At which biaxial strain in the (0001) plane does ZnNi3O4 (R-3m) reach a band gap of 3.71 eV, within 0.01 eV? This is answered with mBJ calculations in VASP. The geometries used here come from an earlier relaxation with PBEsol. Only the settings -2, -1, 0, +1 and +2 % are available for calculation.

The first run, at −1 %, gives 3.75 eV. This is above the target. Since one run gives no direction, a second is made at +1 %. The result is 3.67 eV. A straight line through the last two runs reaches the target at about 0.0 %. The nearest available setting is 0 %, which gives 3.71 eV. This is within the tolerance. The search is complete.